For GeFe2O4 (spinel), I searched for the pressure that gives a volume per atom of 11.056 Å³, within 0.040 Å³. The runs used MACE-MPA-0 in MACE. Any run would have to use one of 0, 3, 6 and 12 GPa.

At 6 GPa, the first result is 10.876 Å³.

The current value is too low. The relevant fact here is that pressure lowers the volume per atom. Following it, the next setting is 0 GPa. That run gives 11.261 Å³.

Drawing a straight line through the last two points puts the target near 3.2 GPa. The nearest setting I can use is 3 GPa. It gives 11.060 Å³.

That is close enough to the target of 11.056 Å³, and I stopped there.